Adjusting the biaxial strain in the (001) plane to set the volume per atom of SiGe2C (P-4m2)

We look for the biaxial strain in the (001) plane that brings the volume per atom of SiGe2C (P-4m2) to 16.209 Å³, with a tolerance of 0.040 Å³. The calculations use revPBE+D3(BJ) as implemented in CP2K. Runs are only possible at the following settings: -2, -1, 0, +1 and +2 %.

We start at +1 %, which gives 16.404 Å³.
So far the value is too high. Since stretching a crystal usually gives it more volume, the next run moves to the side that this points to, with 0 %, and gives 16.183 Å³.
That is within the tolerance, so the search stops here.